I looked for the share of S replaced by Te that gives GeSnS4 (I-4) a mean nearest-neighbour distance of 2.2479 Å, allowing 0.0200 Å either way. The calculations use PET-MAD-S 1.6+D3(BJ) in UPET 0.3.1. The available runs cover 0, 25, 50, 75 and 100 % and nothing in between.

I start at 100 % and get 2.6247 Å. My first run used a setting at one end of the available range, and the value came out too high. That left only the settings on one side. I ran 75 % next, and it gave 2.4494 Å. By a linear estimate from the last two runs, the target lies near 46 %. I run the closest available setting, 50 %, and get 2.3862 Å. The last step went the right way but not far enough, so I go further, to 0 %. It gives 2.2512 Å. This lies close enough to the target of 2.2479 Å, and I stopped after four runs.